The aim is the thickness of a film with (110) faces that brings the surface energy of MoSiGe (I4mm) to 1.819 J/m² within 0.005 J/m². The calculations use PBE in GPAW 26.7.0. Calculations are available only at 4.6, 6.9, 9.3 and 11.6 Å.

The calculation at 6.9 Å, the starting point, gives 1.878 J/m².

With the value too high and only one point available, the direction is unclear. A second run at 4.6 Å gives 1.817 J/m². This result lies within the tolerance, which ends the search after two runs.